The following question is considered: which of 16 crystals that contain phosphorus has a density of 5.88 g/cm³, within 0.10 g/cm³? The density is obtained with r2SCAN in the unnamed plane-wave code, one candidate after another. For all candidates the mean atomic mass is known in advance. The values are given in the following table.

| candidate | structure | mean atomic mass (u) |
|---|---|---|
| GaP | Cmcm | 50 |
| AlB3P4 | Amm2 | 23 |
| Ga4AsP3 | P-43m | 56 |
| Ga4P3N | Cm | 48 |
| Ga4SbP3 | P-4m2 | 62 |
| B2P | P6_3/mmc | 18 |
| Ga2SbP | P3m1 | 73 |
| Sb2P | cubic Laves | 91 |
| Sn3P2 | P-3m1 | 84 |
| InP | P6/mmm | 73 |
| PbP2 | Pnnm | 90 |
| InP | zinc blende | 73 |
| AlB2P3 | P3m1 | 24 |
| NaFe2P2 | P-3m1 | 39 |
| Cd2P3 | P-3m1 | 64 |
| SnP2 | rutile | 60 |

For crystals that contain phosphorus, a higher mean atomic mass has mostly been found to go with a higher density in earlier results, and the choice of the next candidate is guided accordingly.

A value of 4.97 g/cm³ results for Ga2SbP, the first candidate.

Since the value falls short of the target, a candidate with a higher mean atomic mass is chosen, namely Sb2P (91 u). The calculation yields 5.85 g/cm³.

This crystal meets the target of 5.88 g/cm³ within the tolerance and is thus the one that was sought. The search required two runs.